We look among 9 crystals that contain platinum for one with a minimum direct gap of 1.5 eV, within 0.1 eV. The minimum direct gap is calculated for one candidate at a time, with HSE06 in VASP 6.6.1. All geometries had been optimized with PBEsol before this work.

The mean atomic mass is known for every candidate. It is listed below.

```json
[
  {"candidate": "PtS", "structure": "P4_2/mmc", "mean atomic mass (u)": 113.57},
  {"candidate": "PdPtBr4", "structure": "Pc", "mean atomic mass (u)": 103.52},
  {"candidate": "YPtSb", "structure": "half-Heusler", "mean atomic mass (u)": 135.25},
  {"candidate": "Rb2PtH4", "structure": "I4/mmm", "mean atomic mass (u)": 52.86},
  {"candidate": "ScPtSb", "structure": "half-Heusler", "mean atomic mass (u)": 120.60},
  {"candidate": "Cs2PtC2", "structure": "P-3m1", "mean atomic mass (u)": 96.98},
  {"candidate": "K2PtH4", "structure": "I4/mmm", "mean atomic mass (u)": 39.62},
  {"candidate": "Rb2PtC2", "structure": "P-3m1", "mean atomic mass (u)": 78.01},
  {"candidate": "K2PtC2", "structure": "P-3m1", "mean atomic mass (u)": 59.46}
]
```

Among crystals that contain platinum, those with a higher mean atomic mass mostly have a smaller minimum direct gap, according to earlier results. The search uses this trend. The first candidate is Rb2PtC2. Its minimum direct gap comes out at 1.7 eV. This is too high, so a crystal with a higher mean atomic mass is next: Cs2PtC2, with 96.98 u. It gives 1.9 eV. The result for Cs2PtC2 moved away from the target, against the rule of thumb. So mean atomic mass is not all that counts. The search goes on. Since the value is too high, we try PtS. Its mean atomic mass of 113.57 u is higher. The result is 1.8 eV. Since the value is too high, we try ScPtSb. Its mean atomic mass of 120.60 u is higher. The result is 1.5 eV. This crystal matches the target of 1.5 eV. No further candidates are needed.